## HfSnO4 (P-4m2): adjusting pressure to reach a wanted band gap

We want to find the pressure at which HfSnO4 (P-4m2) has a band gap of 1.66 eV, within 0.02 eV. The runs are done with PBEsol, using SIESTA. We should keep in mind that runs can only be made at the following settings: 0, 5, 10, 15 and 20 GPa.

At 5 GPa, the starting point, the result is 1.77 eV. That is too high, and from one run we cannot tell which way to go. So we try 0 GPa as well, which gives 1.66 eV. This is within the tolerance, and the search is complete after two runs.